The aim was to find which of 8 crystals that contain oxygen had a maximum instantaneous d-shell moment of 1.89 μB, within 0.10 μB. The maximum instantaneous d-shell moment was calculated with PBEsol+DMFT in w2dynamics 1.1.5 on the bands of Quantum ESPRESSO 7.5 for one candidate at a time. The calculations used structures that had previously been relaxed with r2SCAN. The calculations assume a paramagnet at 600 K. For each candidate, the maximum lasting d-shell moment obtained in earlier calculations is listed in the table that follows.

```json
[
  {"candidate": "Ta2NiO6 (P4_2/mnm)", "max. lasting moment of a d shell (μB)": 1.86},
  {"candidate": "SrFeO3 (cubic perovskite)", "max. lasting moment of a d shell (μB)": 3.70},
  {"candidate": "ZnPdO2 (R-3m)", "max. lasting moment of a d shell (μB)": 0.08},
  {"candidate": "Ta2PdO6 (Cmmm)", "max. lasting moment of a d shell (μB)": 1.55},
  {"candidate": "ZrTi5O6 (P-62m)", "max. lasting moment of a d shell (μB)": 0.03},
  {"candidate": "Sr2TaFeO6 (P4/mmm)", "max. lasting moment of a d shell (μB)": 4.60},
  {"candidate": "IrRu3O8 (Immm)", "max. lasting moment of a d shell (μB)": 0.96},
  {"candidate": "MnBiO3 (R3m)", "max. lasting moment of a d shell (μB)": 3.87}
]
```

For crystals that contain oxygen, previous results indicated that the maximum lasting d-shell moment and the maximum instantaneous d-shell moment mostly rose together, those with a larger maximum lasting d-shell moment having a larger maximum instantaneous d-shell moment. This informed the selection.

Starting with SrFeO3, the calculation gave 3.87 μB. To lower the result, a candidate with a smaller maximum lasting d-shell moment was selected, namely IrRu3O8 (0.96 μB). It gave 1.80 μB. The crystal was therefore the one sought, and the search concluded.